Searching crystals with the rock-salt structure that contain selenium for a chosen elastic constant C11

The question was which of 11 crystals with the rock-salt structure that contain selenium had an elastic constant C11 of 294.1 GPa, within 5.0 GPa. We calculated the elastic constant C11 one candidate at a time, with PBEsol in GPAW. Earlier calculations had already given us the formation energy of all the candidates. They are listed here.

```
candidate  formation energy (eV/atom)
LuSe                            -1.61
GeSe                            -0.25
PtSe                            -0.04
PdSe                            -0.22
ScSe                            -1.68
CaSe                            -2.04
YSe                             -1.87
SrSe                            -2.07
MgSe                            -1.26
CuSe                            -0.09
LaSe                            -2.03
```

Earlier results for crystals with the rock-salt structure that contain selenium showed that those with a higher formation energy mostly had a higher elastic constant C11. We used that to guide the choice.

We started with PdSe, which gave 251.7 GPa. To bring the value up, the next pick had a higher formation energy. It was PtSe, whose formation energy was -0.04 eV/atom, and the result was 295.3 GPa. That matched the target of 294.1 GPa, and the search ended after two runs.